**Which share of Ti replaced by Nb gives TiB2 (P6/mmm) the Grüneisen parameter we want?**

I want the Grüneisen parameter of TiB2 (P6/mmm) to come to 1.63, within 0.03, and I search for the share of Ti replaced by Nb that achieves this with PET-OMAD-S calculations in UPET. Keep in mind that the calculations cover just 0, 33.3, 66.7 and 100 %. Values in between were not computed.

Starting at 0 %, I obtain 1.35.

Because the first setting was already the last one available in its direction, a value that is too low leaves me with one side to search. I pick 33.3 % and obtain 1.54.

The last step went the right way but not far enough, so I go further, to 66.7 %. This gives 1.64.

That is within the tolerance, which ends the search.

Between the runs, an interpolation puts the exact value of 1.63 at about 63.4 %.